The target is a mean nearest-neighbour distance of 2.806 Å for Na3Y3Se5S (Cm), within 0.004 Å. We calculate with CHGNet 0.3.0 in the chgnet package to locate the pressure that gives it. Runs are available at 0, 1, 2 and 4 GPa and at no other setting.

We start at 0 GPa and obtain 2.877 Å. It is known that pressure usually brings the atoms closer together. As the present result is too high, the search continues with 1 GPa and finds 2.854 Å. The linear estimate from the last two runs points to about 3.1 GPa, so we run at 4 GPa, the closest available setting. It yields 2.804 Å. The result lies within the tolerance, which ends the search after three runs.

The following table records all runs of this study in the sequence in which we perform them.

| pressure (GPa) | mean nearest-neighbour distance (Å) |
|---|---|
| 0 | 2.877 |
| 1 | 2.854 |
| 4 | 2.804 |